Finding the pressure at which the lattice parameter a of Si3SnC2 (I-4m2) is 2.928 Å, within 0.007 Å, took several PET-OMat-S calculations in UPET, which I describe below. The settings open to us are 0, 5, 10 and 20 GPa, and no other values can be run.

My starting point was 10 GPa, and the result there was 2.986 Å.

Since the value was too high and pressure usually shortens the lattice parameters, the sensible next step was 20 GPa. It gave 2.925 Å.

Since this lies within the tolerance, the search was complete after two runs.

Interpolating between the runs, exactly 2.928 Å would be reached at about 19.51 GPa.